Dependence of the mean nearest-neighbour distance of TiTaVSi6 (P2) on strain along [010] under uniaxial stress

The question is which strain along [010] under uniaxial stress brings the mean nearest-neighbour distance of TiTaVSi6 (P2) to 2.529 Å, within 0.003 Å. It is answered by PBEsol calculations carried out with VASP 6.6.1. Runs are available at 0, +1, +2 and +3 % and at no intermediate or further settings.

The first calculation is done at 0 % and gives 2.512 Å. So far the result is too low. From physics, stretching a crystal usually moves its atoms apart. Accordingly, +2 % was run next, and it gave 2.546 Å. A linear estimate based on the last two runs gives +1.0 %. This is rounded to the nearest available setting, +1 %, which gives 2.529 Å. This is sufficiently close to the target of 2.529 Å, so the search ends after three runs.